**Picking a crystal by its volume per atom from crystals that contain oxygen**

The goal is a volume per atom of 9.513 Å³, to within 0.300 Å³, among 11 crystals that contain oxygen. Candidates are calculated one after another with SevenNet-0 in SevenNet.

Already available for every candidate is its mean atomic mass:

| candidate | mean atomic mass (u) |
|---|---|
| LuScAl2O6 (R32) | 37 |
| NbRuO4 (P2_1/c) | 43 |
| Pb6S5O (C2/m) | 118 |
| ScAlGa6O12 (P1) | 34 |
| Mg5Cu2O7 (C2/m) | 26 |
| Ca2LiRuO6 (I4/m) | 28 |
| Be3CuO4 (Amm2) | 19 |
| BaSnPbO4 (Cmc2_1) | 75 |
| Ba2Hf2SO5 (I4/mmm) | 74 |
| Li2TaPO6 (R-3) | 32 |
| TiO2 (fluorite) | 27 |

Among crystals that contain oxygen, a higher mean atomic mass has mostly gone with a larger volume per atom in earlier results, and the search uses this.

We start with Pb6S5O and obtain 26.141 Å³. Too high, so next comes a crystal with a lower mean atomic mass: Mg5Cu2O7, at 26 u. It gives 9.586 Å³. This crystal is the one sought, and the search ends here.